# Searching crystals that contain oxygen for a target density

Among 11 crystals that contain oxygen, one with a density of 3.54 g/cm³, within 0.20 g/cm³, is sought. Each candidate gets a separate PBEsol calculation in VASP. Each candidate's mean atomic mass is known in advance and listed below.

```
candidate,structure,mean atomic mass (u)
YTiAl2O6,P4/mmm,28.7
MgCo2O4,spinel,29.5
La4Sc3InO12,P-1,49.9
CaZr2PbO6,P4/mmm,52.6
AgWO3,cubic perovskite,67.9
ZrCu2SiO6,R3,34.2
Li2TaNbO6,C2/m,38.4
In2GeO2,C2/c,66.9
SnPb3O,Pm-3m,151.3
Li2NbBiO6,R-3,41.2
Ca3MgO4,Cmmm,26.1
```

For crystals that contain oxygen, earlier results show mean atomic mass and density mostly rising together. A higher mean atomic mass therefore points to a higher density.

First calculated is In2GeO2: 5.89 g/cm³. Since the result lies above the target, Ca3MgO4 comes next, with a lower mean atomic mass of 26.1 u. Its value is 3.43 g/cm³. That matches the target of 3.54 g/cm³, so this is the crystal sought. The search ends after two runs.